## Finding the share of Ga replaced by Al at which GaInP2 (P3m1) reaches a target effective hole mass

We search for the share of Ga replaced by Al at which the effective hole mass of GaInP2 (P3m1) equals 0.310 mₑ within 0.008 mₑ, using PBEsol in VASP. Runs can only be done at 0, 25, 50, 75 and 100 %. Nothing in between is available.

The search begins at 0 %, with a result of 0.210 mₑ.

Run 1 was at an end of the available range. The value was too low. The search continues on the one remaining side. Setting 25 % gives 0.242 mₑ.

A straight line through the two latest runs crosses the target at about 78 %. The run at 75 %, nearest to this, gives 0.291 mₑ.

The linear estimate from the last two runs puts the target near 94 %. We run at 100 %, the closest setting, and obtain 0.330 mₑ.

The target lies between the results for 75 % and 100 %, two neighbouring settings, but neither result is within the tolerance. The closest is 75 %, with 0.291 mₑ. A straight line between the two results reaches 0.310 mₑ at about 87 %.